**Finding the biaxial strain in the (001) plane that gives FeB (Pnma) a wanted density**

Question: what biaxial strain in the (001) plane gives FeB (Pnma) a density of 7.13 g/cm³, within 0.01 g/cm³? Runs at several settings with PET-OMat-S in UPET 0.3.1 answer it. Possible runs are restricted to the settings -2.25, -1.5, -0.75 and 0 %.

The first run, at 0 %, gives 6.94 g/cm³.

Current value: too low. Because stretching a crystal usually lowers its density, the search moves toward -0.75 %. Result: 7.01 g/cm³.

The linear estimate from the last two runs is about -2.04 %. The nearest setting that can be used is -2.25 %. It gives 7.13 g/cm³.

The result falls within the tolerance. No further runs are needed.